The question was which of 10 crystals of space group R3m that contain nitrogen had a density of states near the Fermi level of 0.32 states/eV per atom, within 0.01 states/eV per atom. We calculated the density of states near the Fermi level one candidate at a time, with PBE in GPAW 26.7.0.

We started from earlier results. The table gives the volume per atom for each candidate.

```
candidate  volume per atom (Å³)
TiNbCN                   10.473
TaWCN                    10.937
InBAsN                   15.254
TaNbCN                   11.096
GaInSbN                  22.431
NbVCN                    10.069
TiVCN                     9.391
NbWCN                    10.856
TiWCN                    10.160
AlInSbN                  22.135
```

We relied on a trend seen in crystals of space group R3m that contain nitrogen. Where the volume per atom was larger, the density of states near the Fermi level was mostly lower. The next candidate was picked on that basis.

1. The search began with NbVCN, which gave 0.44 states/eV per atom.
2. The result was above the target. We chose InBAsN, whose volume per atom was larger at 15.254 Å³. It gave 0.04 states/eV per atom.
3. A straight line through the last two results put the target at a volume per atom of about 11.625 Å³. Of the crystals left, TaNbCN came nearest, with 11.096 Å³. It gave 0.29 states/eV per atom.
4. Fitting a straight line to the last two results gave a volume per atom of about 10.597 Å³. The next run was on TiNbCN, with 10.473 Å³. The value was 0.36 states/eV per atom.
5. That was too high. So a crystal with a larger volume per atom came next: TaWCN, with 10.937 Å³. It gave 0.32 states/eV per atom.

This was the one. It met the target of 0.32 states/eV per atom, and the search ended after five runs.